Searching crystals of 5 elements for a wanted formation energy

Let's search 9 crystals of 5 elements for one whose formation energy comes to −1.28 eV/atom, within 0.08 eV/atom, calculating one candidate at a time with PBEsol in VASP. Here is the mean atomic mass of each candidate, which is already known:

```
candidate       structure  mean atomic mass (u)
HfSiGeSnO8           Cmmm                 43.83
MgHf2CdFe4Re4          P1                121.83
Ba2Ca2BiSbS          I4mm                102.52
GaAgHg2Se2S2         Fmm2                100.10
KLaTiRuO6            P4mm                 42.29
ScZr3Hf4Si4Ge4         Cm                 89.72
YAl2Ga2InN6            P1                 40.10
La2MnCoSiGe            Pm                 82.07
Al8CoRh2IrRu4        Cmmm                 67.32
```

Going by earlier results for crystals of 5 elements, those whose mean atomic mass is higher mostly have a formation energy that is higher. That steers the next pick. Our first calculation is for La2MnCoSiGe, which comes to −0.59 eV/atom. That is too high, so a crystal with a lower mean atomic mass comes next: Al8CoRh2IrRu4, with a mean atomic mass of 67.32 u. It gives −0.81 eV/atom. The value is too high. A crystal with a lower mean atomic mass is taken next, HfSiGeSnO8 (43.83 u), and gives −2.40 eV/atom. Between 43.83 u and 67.32 u: that's the mean atomic mass the wanted crystal should have, judging by the results and the rule we followed. Unfortunately, none of the untried candidates has a mean atomic mass in that interval, so there's nothing left to pick. Of the three runs we made, the one that got nearest was for Al8CoRh2IrRu4, at −0.81 eV/atom.